We look for the strain along [1-100] under uniaxial stress at which BiSbS3 (R3m) has a mean nearest-neighbour distance of 2.7719 Å. A deviation of up to 0.0006 Å is accepted. Each run is a vdW-DF-cx calculation with SIESTA. Only the settings -3, -1.5, 0, +1.5 and +3 % are available for runs.

Starting point: -3 %. This gives 2.7507 Å.
So far the result is too low. From physics, stretching a crystal usually moves its atoms apart. The next setting is chosen on the side this points to. 0 % gives 2.7721 Å.
This value is close enough to the target of 2.7719 Å. The search took two runs.
If exactly 2.7719 Å is needed, interpolation points to about -0.03 %.